Which of these 15 films that contain nickel has a maximum atomic spin moment of 2.840 μB, within 0.100 μB? We'll check them one by one, using PBEsol in VASP. We already know the density of states near the Fermi level of each candidate from earlier calculations. Here they are.

```
candidate        crystal structure                     film  DOS within 0.2 eV of the Fermi level (states/eV per atom)
Fe3CoNiPd(010)                Amm2                    3.6 Å                                                       1.10
Ni2Pt(001)                    P2/m                    6.3 Å                                                       1.72
Fe2Co3NiIr(100)                  –  10 Å, Ir at the surface                                                       1.13
MnFeNi2(001)                     –   8 Å, Mn at the surface                                                       0.88
NiPtIr(0001)                     –  13 Å, Ir at the surface                                                       1.58
MnAlNi2(110)               Heusler                    6.1 Å                                                       0.63
Fe5Co4Ni(110)               P4/mmm                    7.9 Å                                                       0.74
CoNiCu(100)                      –  12 Å, Co at the surface                                                       1.13
Fe3Ni2Pt(100)                 Cmmm                    3.6 Å                                                       0.94
Co3Ni2Ru(11-20)               P3m1                    7.6 Å                                                       1.44
Mn2CoNiP2(010)              P2_1/m                    5.1 Å                                                       0.72
CoNi4(001)                    C2/m                   10.5 Å                                                       1.51
Ni2Cu3(001)                   C2/m                   10.6 Å                                                       0.91
FeNi3(311)              Cu3Au type                    4.2 Å                                                       1.07
FeNiPd(010)                   Imm2                    8.8 Å                                                       1.07
```

Earlier results for films that contain nickel show a pattern. Those with a higher density of states near the Fermi level mostly have a smaller maximum atomic spin moment. We use that to pick the next candidate. For MnFeNi2(001), the maximum atomic spin moment is 3.577 μB. That's our starting point. That's above the target. We go for a higher density of states near the Fermi level: Fe3CoNiPd(010), with 1.10 states/eV per atom. Result: 2.936 μB. That is within the tolerance of the target. So we have found it, after two runs.